**Target ionisation energy in films with (110) faces: candidate search**

Search among 10 films with (110) faces for an ionisation energy of 6.62 eV, within 0.10 eV. Method: LAK in VASP, one candidate per run. The calculations use structures relaxed earlier with PBE.

The band gap of each candidate is known from earlier calculations:

| candidate | crystal structure | film | band gap (eV) |
|---|---|---|---|
| LiSi2N3(110) | Cmc2_1 | 13.8 Å | 4.33 |
| GeSe2(110) | I-42d | 15.0 Å | 1.87 |
| Ge5Sn(110) | C2/m | 7.9 Å, H-capped | 1.81 |
| SrTe(110) | rock salt | 11.9 Å | 1.79 |
| HfSiTe4(110) | Cmc2_1 | 7.6 Å | 0.59 |
| NaLiCl2(110) | – | 8 Å, Li at the surface | 5.26 |
| Y2Si2O7(110) | – | 11 Å, O at the surface | 4.61 |
| CdTe(110) | zinc blende | 9.3 Å | 1.84 |
| TaAlO4(110) | C2/m | 7.2 Å | 4.58 |
| InAgSe2(110) | I-42d | 10.9 Å | 1.40 |

For films with (110) faces, earlier results indicate that band gaps and ionisation energies mostly rise together. Candidates are chosen accordingly. Starting with HfSiTe4(110), the calculation gives 4.81 eV. That is too low. Next comes a crystal with a larger band gap: LiSi2N3(110), at 4.33 eV. It gives 5.81 eV. Below target. NaLiCl2(110), whose band gap is larger at 5.26 eV, gives 7.32 eV. Linear estimate: target at band gap ≈ 4.83 eV. The closest remaining candidate, Y2Si2O7(110) at 4.61 eV, gives 6.67 eV. This is the crystal that was sought. The search ends.